# Finding a chosen elastic constant C33 in one of the crystals of four elements

The task is to find a crystal with an elastic constant C33 of 79.33 GPa, within 8.00 GPa, among 16 crystals of four elements. Calculations run one by one with SevenNet-l3i5+D3(BJ) in SevenNet. Known mean nearest-neighbour distances from earlier calculations, listed by candidate:

```
candidate    structure  mean nearest-neighbour distance (Å)
Cs2HfI3Cl3         R3m                                2.913
WMoSe2S2         P-6m2                                2.473
Ba2SrNb2O8        R-3m                                2.027
HfSnSe3S          P3m1                                2.653
Hf2NiPtGe2       P-4m2                                2.546
ZnGaTlO4           R3m                                2.017
LaLuNb2O8          I-4                                1.978
MgSn2PbO4         I4mm                                2.102
Al2In3As3P2        R3m                                2.469
LaBiTe2O        P4/nmm                                2.734
Cd3Hg4Se3S4        R3m                                2.582
RbHf2AlS6       P4/mmm                                2.500
Zr2SiGeO8        I-4m2                                1.771
Sc2GaInN4        P-42m                                2.037
AlCu2BSe4          I-4                                2.199
LaScTa2O8          I-4                                1.967
```

The search relies on earlier results for crystals of four elements. In these, the elastic constant C33 is mostly lower where the mean nearest-neighbour distance is larger.

The search starts with Ba2SrNb2O8, which gives 188.48 GPa. The value is too high, so the search moves to a larger mean nearest-neighbour distance. Al2In3As3P2 has 2.469 Å, and its result is 113.58 GPa. By a straight line through the last two points, the target lies at a mean nearest-neighbour distance of about 2.671 Å. The next pick is HfSnSe3S (2.653 Å), which gives 35.64 GPa. Linear estimate: mean nearest-neighbour distance about 2.550 Å. Closest left: Hf2NiPtGe2, at 2.546 Å. Value: 233.40 GPa. Linear estimate from the last two results: mean nearest-neighbour distance of about 2.629 Å. Nearest remaining candidate: Cd3Hg4Se3S4, 2.582 Å. Result: 77.45 GPa. The target was 79.33 GPa. This crystal meets it. No further candidates are needed.